We ask at which biaxial strain in the (11-20) plane the band gap of AlCuO2 (P6_3/mmc) reaches 2.55 eV, within 0.03 eV, and answer this with calculations using M11-L in VASP. We take the geometries from an earlier relaxation with r2SCAN. Only the settings -3.6, -2.4, -1.2 and 0 % enter the calculations, so the answer must come from among them.

The first run, at 0 %, gives 2.20 eV. With the first run at the edge of the range and its value too low, every remaining candidate lies on one side. The search turns to -2.4 % and obtains 2.47 eV. The linear estimate from the last two runs points to about -3.1 %. We run the nearest available setting, -3.6 %, and obtain 2.60 eV. The target of 2.55 eV falls between the results for -3.6 % and -2.4 %, and no setting lies between these two. Neither result is within the tolerance. The best available choice is -3.6 %, with 2.60 eV, while a straight line between the two results reaches the target at about -3.1 %.